Problem: which of 10 antimony-doped crystals has a change in volume per atom of 5.469 %, within 0.200 %? We calculate the change in volume per atom one candidate at a time, with PBE in CP2K. The table lists the distance to the site's neighbours of each candidate. These values come from earlier calculations.

```
candidate	crystal structure	defect	mean distance to neighbours (Å)
PtTeSe	P3m1	Sb-doped, cell of 27 atoms	2.9023
TaSi2C3	P3m1	Sb-doped, cell of 24 atoms	2.2069
NaPN2	I-42d	Sb-doped, cell of 32 atoms	1.9905
SiGe	zinc blende	Sb-doped, cell of 32 atoms	2.6107
Si2Ge5Sn	P3m1	Sb-doped, cell of 32 atoms	2.6531
YPtBi	half-Heusler	Sb-doped, cell of 24 atoms	2.8745
PbTe	rock salt	Sb-doped, cell of 32 atoms	3.2159
Al5GaAs6	Pmm2	Sb-doped, cell of 24 atoms	2.6301
Ge3N4	P6_3/m	Sb-doped, cell of 28 atoms	2.0855
SiGe5	Imm2	Sb-doped, +1% biaxial strain in the (001) plane, cell of 30 atoms	2.6564
```

For antimony-doped crystals, earlier results link the distance to the site's neighbours to the change in volume per atom. A larger distance to the site's neighbours mostly comes with a smaller change in volume per atom. The search follows this trend. Step 1: calculate Sb-doped SiGe. The result is 1.409 %. Too low. Next comes Sb-doped NaPN2, with a smaller distance to the site's neighbours of 1.9905 Å. It yields 5.428 %. That is close enough to 5.469 %. This crystal is our answer.